Which pressure yields a lattice parameter c of 11.525 Å (within 0.030 Å) for Pd8SiPb3 (P-6m2)? We answer with r2SCAN calculations in VASP. Runs are possible at 0, 4, 8 and 12 GPa, and at no other setting.

The search begins at 0 GPa, which gives 11.723 Å.

The current result is too high. We use the fact that pressure usually shortens the lattice parameters and choose 4 GPa as the next setting. This run gives 11.522 Å. This matches the target 11.525 Å within the tolerance, so no further run is needed. The search uses two runs.